Here's the question: at which strain along [1-100] under uniaxial stress does the uniaxial stress of HfSe2 (CdI2 type) reach 0.948 GPa, to within 0.200 GPa? We answer it with rev-vdW-DF2 calculations in CP2K 2026.2. Our options for the calculation are -1.6, -0.8, +0.8 and +1.6 %. Any answer has to be one of these.

At −0.8 %, the first calculation comes out at −0.962 GPa. We are too low at this point. The physics helps here: more stretching needs more tensile stress. So we move to +0.8 %, and that gives 0.940 GPa. So we are within the tolerance of the target and can stop here.